### Finding a crystal with a chosen formation energy among crystals that contain gallium

The question is which of 12 crystals that contain gallium reaches a formation energy of -0.2247 eV/atom, to within 0.0300 eV/atom. Each candidate is calculated in turn using r2SCAN in VASP.

Earlier calculations give the following values of mean nearest-neighbour distance for the candidates.

\begin{tabular}{lrr}
\hline
candidate & structure & mean nearest-neighbour distance (Å) \\
\hline
GaCuHg2S4 & Aem2 & 2.35 \\
Ga3In2As5 & Imm2 & 2.49 \\
MgAlGaO4 & Imma & 1.94 \\
Al3GaSbAs3 & Pm & 2.48 \\
AlGa3TlAs5 & R3m & 2.47 \\
Al5GaSb4As2 & Pm & 2.54 \\
GaIn2AsP2 & Cc & 2.45 \\
Ga2TeS & P4/mmm & 2.79 \\
Al2Ga5Sb4P3 & R3m & 2.48 \\
AlGa2SbAs2 & Cm & 2.49 \\
YSc2Ga3N6 & Cm & 2.10 \\
MgGaAu2 & P6\_3/mmc & 2.71 \\
\hline
\end{tabular}

Among crystals that contain gallium, a larger mean nearest-neighbour distance has mostly come with a higher formation energy in earlier results. The search used this to decide which candidate to try.

The first calculation, for AlGa3TlAs5, gives -0.3533 eV/atom. The value lies below the target. The next candidate, Ga3In2As5, has a larger mean nearest-neighbour distance of 2.49 Å and gives -0.4139 eV/atom. The result of Ga3In2As5 goes against the rule of thumb and lies further from the target, so the mean nearest-neighbour distance does not explain everything. The search continues. Since the value is too low, the next candidate is Al5GaSb4As2, with a larger mean nearest-neighbour distance of 2.54 Å. Its result is -0.3482 eV/atom. Because this is too low, we move to a larger mean nearest-neighbour distance and calculate MgGaAu2, whose mean nearest-neighbour distance is 2.71 Å. This gives -0.4467 eV/atom. Contrary to the rule of thumb, the result for MgGaAu2 is further from the target. This means the mean nearest-neighbour distance is not all that counts, and another candidate is needed. Since the value is too low, the next candidate is Ga2TeS, with a larger mean nearest-neighbour distance of 2.79 Å. Its result is -0.2447 eV/atom. This crystal meets the target within the tolerance, which ended the search after five runs.